The aim is to find, among 13 crystals of three elements, a crystal whose effective hole mass is 0.459 mₑ to within 0.040 mₑ. The effective hole mass was computed with mTASK in VASP, one candidate at a time. We did not relax the structures again. They had already been relaxed with r2SCAN.

The following table lists the band gap of each candidate, taken from earlier calculations.

\begin{tabular}{lrr}
\hline
candidate & structure & band gap (eV) \\
\hline
HfRhBi & half-Heusler & 0.6 \\
Zn3BeS4 & P-43m & 4.9 \\
In2SeS2 & Imm2 & 1.8 \\
CuInS2 & P-4m2 & 0.9 \\
Mg3Hg2Te5 & I-4m2 & 1.5 \\
IrSnSe & P2\_1/c & 0.6 \\
Al2SeS2 & Imm2 & 2.8 \\
In3Sb2P & Imm2 & 0.5 \\
Mg3Hg2Se5 & I-4m2 & 1.7 \\
Ca3SiO & Imma & 1.0 \\
Mg3Hg2S5 & I-4m2 & 2.2 \\
Ca3SiS & Imma & 1.7 \\
Al2CO & I-42d & 2.9 \\
\hline
\end{tabular}

Earlier results for crystals of three elements show that those with a larger band gap mostly have a larger effective hole mass. We use this to guide the choice of candidates.

1. We started with IrSnSe, which gives 0.331 mₑ.
2. Too low a value calls for a larger band gap. The next candidate is CuInS2, at 0.9 eV, and it gives 0.440 mₑ.

This crystal therefore meets the requirement, and no further candidates need to be calculated.